This search asks at which biaxial strain in the (0001) plane GaP (wurtzite) reaches a density of 4.11 g/cm³, within 0.01 g/cm³. VASP with PBE supplies the values. Only the settings -1.5, -1, -0.5 and 0 % are available for a run, and the search stays within them.

At -1 %, the first calculation yields 4.08 g/cm³.
The current result is too low. Since stretching a crystal usually lowers its density, the next run moves to -1.5 %, which gives 4.11 g/cm³.
The search ends here, since the result matches 4.11 g/cm³ within the tolerance.